Of 15 crystals that contain tantalum, one with a transverse speed of sound of 1.663 km/s, within 0.100 km/s, is sought. Each candidate is calculated in turn with MACE-MPA-0 in MACE 0.3.16.

The mean atomic mass of each candidate is already known:

| candidate | mean atomic mass (u) |
|---|---|
| TaWSi2Ge2 (P4mm) | 94 |
| TaNbCo4 (R-3m) | 85 |
| HfTiTa4Nb4C10 (P2/m) | 72 |
| Ba2ZrTaO6 (P4/mmm) | 64 |
| Li2TaAsO6 (R3) | 37 |
| ZrTaCN (P3m1) | 75 |
| SrTaNiAs2 (I-4m2) | 95 |
| TaNb2VC2N2 (Pm) | 59 |
| Ta2MoN3 (R32) | 83 |
| ZrTaCu (I4mm) | 112 |
| TaSi3Ge2C2 (Cm) | 54 |
| HfTaO4 (P2_1/c) | 71 |
| TaW2N3 (P-62c) | 98 |
| TaNb2P3 (P-3m1) | 77 |
| Ta2Ag (CdI2 type) | 157 |

Among crystals that contain tantalum, a higher mean atomic mass has mostly gone with a lower transverse speed of sound in earlier results. The choice of candidate follows this trend.

First, TaW2N3. Result: 3.192 km/s. The result exceeds the target. Next: Ta2Ag, whose mean atomic mass is higher (157 u). Result: 1.583 km/s. This meets the target of 1.663 km/s, so the search ends with this crystal.